For CoCu2Pt3 (P3m1), which biaxial strain in the (11-20) plane gives a density of 16.042 g/cm³, within 0.030 g/cm³? We answer this with calculations in VASP, using PBEsol. Calculations can be run only at the following settings: -4.5, -3, -1.5 and 0 %.

We begin at -3 %, which gives 16.537 g/cm³. As things stand the result is too high. We know that stretching a crystal usually lowers its density, and this points towards -1.5 %. That setting gives 16.304 g/cm³. A linear estimate from the last two runs puts the target at roughly +0.2 %. We therefore run at 0 %, the closest available setting, and obtain 16.022 g/cm³. The value lies inside the tolerance, so the search finishes with three runs.